Tuning the lattice parameter c of Mg (hcp) by pressure

At which pressure does the lattice parameter c of Mg (hcp) equal 5.064 Å, within 0.004 Å? PET-OMAD-S calculations in UPET are used to answer this. Runs are available at 0, 0.5, 1 and 2 GPa and at no intermediate or further settings.

A first run at 0 GPa results in 5.152 Å.

Because pressure usually shortens the lattice parameters, a value that is too high indicates which side to search. The next setting was 0.5 GPa, and the result was 5.128 Å.

A straight line through the last two runs reaches the target at about 1.83 GPa. The nearest available setting is 2 GPa, which gives 5.064 Å.

This is sufficiently close to the target of 5.064 Å, so the search ends after three runs.